Setting share of Al replaced by Ga so that Al4SbAs3 (P-43m) has the wanted band gap

Search over share of Al replaced by Ga for Al4SbAs3 (P-43m): the band gap should come to 1.065 eV within 0.030 eV. Calculations: r2SCAN, VASP. Only the settings 0, 25, 50, 75 and 100 % are open for runs.

Initial setting 25 % gives 0.965 eV.

This is too low, but one point gives no direction. Trying 50 %, which gives 0.824 eV.

The last two points put the target near 7 % on a straight line. Run at 0 %, the nearest available, gives 1.079 eV.

This is within the tolerance, so the search ends.